Finding a crystal of chosen maximum atomic spin moment among crystals of space group P4mm

This brief searches 13 crystals of space group P4mm for a maximum atomic spin moment of 2.98 μB within 0.08 μB. Candidates are calculated one by one with PBE in SIESTA. Earlier calculations give the following volume per atom for each candidate.

| candidate | volume per atom (Å³) |
|---|---|
| TaFeNiPt | 14.2 |
| FeNiPtMo | 13.6 |
| Fe3NiPt | 12.7 |
| FeCoNi2 | 11.1 |
| Zr2HfCrN4 | 11.5 |
| Fe3PdPt | 13.6 |
| CrFeNiPt | 12.6 |
| SrCaMn2Bi4 | 29.3 |
| HfNbCr2N2 | 11.7 |
| FeCu3Sb2 | 16.8 |
| MnCu3Sb2 | 17.5 |
| MnFeNi3Pd3 | 13.1 |
| CoNiCu2 | 11.4 |

The choice is guided by earlier results for crystals of space group P4mm: where the volume per atom is larger, the maximum atomic spin moment is mostly larger too.

Starting with CrFeNiPt, the calculated maximum atomic spin moment is 2.84 μB. As the value is below the target, MnFeNi3Pd3 is chosen next for its larger volume per atom of 13.1 Å³. It yields 3.69 μB. Too high, so the search moves to a smaller volume per atom and takes Fe3NiPt, with 12.7 Å³. The result is 3.03 μB. The result is close enough to the target, and the search among crystals stops here.